At which strain along [1-100] under uniaxial stress does Co3NiSi4 (R3) attain a mean nearest-neighbour distance of 2.3228 Å, within 0.0020 Å? The question was addressed by a series of MACE-MPA-0 calculations in MACE 0.3.16. Runs can be carried out at -4.5, -3, -1.5 and 0 % and at no other settings.

Starting at -3 % gave 2.3020 Å.

Because stretching a crystal usually moves its atoms apart, a result that is too low indicates on which side the next setting lies. 0 % was therefore run, giving 2.3216 Å. This is within the tolerance of the target, and the search was ended after two runs.